**Searching films with (001) faces for a chosen maximum atomic spin moment**

Among 13 films with (001) faces, one with a maximum atomic spin moment of 0.72 μB, within 0.10 μB, is wanted. The calculations are done with PBE in SIESTA 5.4.2, candidate by candidate.

We start from the density of states near the Fermi level of each candidate, which earlier calculations have already provided:

| candidate | crystal structure | film | DOS within 0.2 eV of the Fermi level (states/eV per atom) |
|---|---|---|---|
| Co2Pd3(001) | – | 10 Å, Co at the surface | 1.26 |
| Fe2Co3(001) | I4/mmm | 21.2 Å | 0.67 |
| LaMnSi2(001) | Cmcm | 8.1 Å | 0.64 |
| Mn2Ru3(001) | Immm | 19.9 Å | 1.23 |
| CrTe(001) | rock salt | 8.6 Å | 0.35 |
| AlCo2Ru2(001) | – | 7 Å, Co at the surface | 1.54 |
| Ni(001) | fcc | 14.1 Å | 1.73 |
| Fe2NiPt3(001) | P2/m | 6.6 Å | 1.11 |
| MnP(001) | Pnma | 5.8 Å | 0.82 |
| Fe4B3(001) | C2/c | 7.5 Å | 0.70 |
| Cs2Mo(001) | Pnma | 18.9 Å | 0.82 |
| CoNi2CuRu(001) | – | 12 Å, Ru at the surface | 1.30 |
| Cr5Se4O6(001) | – | 7 Å, Se at the surface | 0.56 |

Among films with (001) faces, earlier results suggest that the maximum atomic spin moment is mostly smaller when the density of states near the Fermi level is higher. The search makes use of this trend.

A first calculation for Cr5Se4O6(001) gives 2.72 μB.

The value lies above the target. We therefore choose a crystal with a higher density of states near the Fermi level, namely CoNi2CuRu(001) (1.30 states/eV per atom), which gives 1.70 μB.

Too high. The next choice is Ni(001), with a higher density of states near the Fermi level of 1.73 states/eV per atom, and it yields 0.72 μB.

The search ends here, as this crystal matches what we were looking for.